We ask at which biaxial strain in the (001) plane the volume per atom of TaWMo2P4 (Pmm2) reaches 15.023 Å³, within 0.030 Å³. PET-OMat-S calculations in UPET 0.3.1 answer this. Calculations are available only at -1.6, -0.8, 0, +0.8 and +1.6 %.

At 0 %, the result is 14.899 Å³. The value so far is too low. Since stretching a crystal usually gives it more volume, the next run uses +0.8 %. It gives 15.041 Å³. It matches the target of 15.023 Å³ within the tolerance. No further runs are needed.